The task is to find, among 12 crystals of four elements, one whose effective electron mass is 1.523 mₑ to within 0.050 mₑ. Each candidate is calculated separately with SCAN in VASP. The geometry of each crystal was taken from a previous relaxation with PBEsol.

From earlier calculations we know the band gap of each candidate. These values are collected below.

| candidate | structure | band gap (eV) |
|---|---|---|
| Al5InSb2As4 | Pmm2 | 0.823 |
| AlBPN | Pmc2_1 | 0.981 |
| K2BiSbF12 | Cmmm | 3.800 |
| Mg2ZrTiO6 | P4mm | 3.358 |
| Al2Ga3InN6 | P3m1 | 1.178 |
| NaPH4O5 | P2_1/m | 6.006 |
| Mg2TiGeO6 | R3 | 3.710 |
| Sr2ZrPbO6 | P4mm | 1.240 |
| ZnAlInO4 | R3m | 2.304 |
| Si2Ge3SnN8 | Imm2 | 2.531 |
| KSn2BiO6 | P4/mmm | 2.273 |
| SiGe2SnO8 | Imm2 | 2.339 |

The choice is guided by earlier results for crystals of four elements, in which a larger band gap mostly comes with a larger effective electron mass. We begin with K2BiSbF12. Its effective electron mass comes out as 2.181 mₑ. The value exceeds the target, which points to a crystal with a smaller band gap. ZnAlInO4 has 2.304 eV, and its calculation gives 0.277 mₑ. The linear estimate from the last two results is a band gap of about 3.283 eV. Of the crystals left, Mg2ZrTiO6, at 3.358 eV, is nearest, and it gives 0.500 mₑ. The value falls short of the target, which points to a crystal with a larger band gap. Mg2TiGeO6 has 3.710 eV, and its calculation gives 1.511 mₑ. This is the crystal we were looking for, so the search ends here.